Looking through films that contain indium for a given electron affinity

Which of 9 films that contain indium has an electron affinity of 4.569 eV, within 0.040 eV? To find out, the electron affinity is calculated with PBEsol+D3(BJ) in SIESTA for one candidate at a time. These calculations start from structures relaxed with PBEsol, not with the method used for the properties themselves. Earlier calculations provide the band gap of every candidate. These values are collected in the following table.

| candidate | crystal structure | film | band gap (eV) |
|---|---|---|---|
| GaIn3N4(010) | Cm | 6.9 Å | 0.786 |
| In5As2P3(11-20) | R3m | 6.3 Å | 0.501 |
| In5Sb3AsP(11-20) | R3m | 4.5 Å | 1.401 |
| In2Ag3BiO6(010) | C2/m | 10.2 Å | 1.605 |
| Ga4InSb4P(010) | Cm | 8.6 Å | 0.755 |
| GaIn2P3(100) | I-4m2 | 6.1 Å | 0.351 |
| GaInP2(100) | Pmn2_1 | 8.0 Å | 1.303 |
| Al3GaInAs5(100) | Imm2 | 4.1 Å | 1.556 |
| Ga2InSb2P(100) | I-4m2 | 8.5 Å | 0.185 |

Among films that contain indium, a larger band gap mostly goes with a smaller electron affinity, as earlier results show. This tells us which candidates to try first.

The search opens with GaIn2P3(100), which gives 4.712 eV.

To bring the value down, the next candidate is In5As2P3(11-20), with a larger band gap, namely 0.501 eV. Its result is 4.558 eV.

With this value inside the tolerance, the search is complete after two runs, and this crystal is the one sought.